Tuning the density of states near the Fermi level of Ir (fcc) by biaxial strain in the (001) plane

At what biaxial strain in the (001) plane is the density of states near the Fermi level of Ir (fcc) equal to 0.940 states/eV per atom, within 0.005 states/eV per atom? r2SCAN calculations in the unnamed plane-wave code give the answer. Calculations can be done at -3, -1.5, 0, +1.5 and +3 % and at no other setting.

At 0 % the result is 0.867 states/eV per atom.

The value is below the target. With one run the direction is unknown, so a second run follows at -3 %. It gives 0.837 states/eV per atom.

That step made things worse. At +1.5 %, on the opposite side, the result is 0.898 states/eV per atom.

A straight line through the last two runs reaches the target at about +4.6 %. The nearest available setting is +3 %, which gives 0.940 states/eV per atom.

The result lies within the tolerance, so no further run is needed.